# Which biaxial strain in the (110) plane gives GaN (zinc blende) the wanted density

The density of GaN (zinc blende) was to be brought to 6.191 g/cm³, within 0.010 g/cm³, by choosing the biaxial strain in the (110) plane. Each run used PBEsol in Quantum ESPRESSO. Runs were possible only at -3, -2, -1 and 0 %.

The search started at 0 %, which gave 6.107 g/cm³. It is known that stretching a crystal usually lowers its density. Because the current value was too low, -2 % was chosen next. It gave 6.281 g/cm³. A straight line through the last two runs reached the target at about -1.0 %. The nearest available setting, -1 %, gave 6.194 g/cm³. The tolerance was met at this point, and the search for 6.191 g/cm³ was complete.